We seek the strain along [1-100] under uniaxial stress that brings the uniaxial stress of TiCoSi (P-62m) to -5.373 GPa. The tolerance is 0.500 GPa. Calculations use PBEsol in VASP 6.6.1. Calculations are available only at -2, -1, +1 and +2 %.

The search begins at +2 %, with a result of 4.757 GPa.
The current result is too high. It is known that more stretching needs more tensile stress. The search therefore moves to +1 %, which gives 2.462 GPa.
A straight line through the last two points meets the target near -2.4 %. We take -2 %, the nearest setting, which gives -5.344 GPa.
The target is reached at -2 %, with -5.344 GPa. In total, we made three runs.